At which strain along [1-100] under uniaxial stress does the density of Si2GeN4 (R3m) come to 4.872 g/cm³, within 0.008 g/cm³? We answer this with PBE calculations in GPAW 26.7.0. Runs are available at -2.4, -1.2, 0, +1.2 and +2.4 % and at no other setting.

At 0 %, the first calculation yields 4.830 g/cm³. With the value too low, the study turns to the side that the physics favours, because stretching a crystal usually lowers its density. It runs -1.2 % and obtains 4.867 g/cm³. That meets the target of 4.872 g/cm³ within the tolerance, and the search stops after two runs.